A search among crystals that contain lithium for a crystal with a given Debye temperature

This search looks among 14 crystals that contain lithium for one whose Debye temperature is 155.59 K within 20.00 K, calculating candidates one by one with MACE-MPA-0 in MACE 0.3.16.

The candidates and their volumes per atom, known from earlier calculations, are listed below.

```
candidate             volume per atom (Å³)
LiPb (CsCl type)                    22.850
LiAgBi2O6 (R32)                     13.601
Li16Ta2P8O (R-3)                    15.897
LiNi8 (I4/mmm)                      10.973
Li2O (antifluorite)                  8.449
CaLi2Si (Pm-3m)                     20.216
CaLi4N2 (I4_1/amd)                  12.826
Li8SnPbO8 (Amm2)                    11.281
LiInO2 (P-6m2)                      12.847
LiY3Se2S3 (P-62m)                   35.795
NaLi6BiO6 (R-3m)                    11.067
Li3GaMo2As2O14 (P-1)                11.972
LiSn2SbO6 (R3)                      12.949
Sr6Li2SbAsO12 (R-3)                 14.074
```

Among crystals that contain lithium, a larger volume per atom has mostly gone with a lower Debye temperature in earlier results, which helped direct the search.

The first candidate is NaLi6BiO6, whose Debye temperature comes out as 412.66 K. To bring the result down, we choose a crystal with a larger volume per atom, CaLi2Si at 20.216 Å³, which gives 380.33 K. With the result too high, the search moves to LiPb, whose volume per atom of 22.850 Å³ is larger, and obtains 160.23 K. The search thus ends with this crystal as the one that was sought.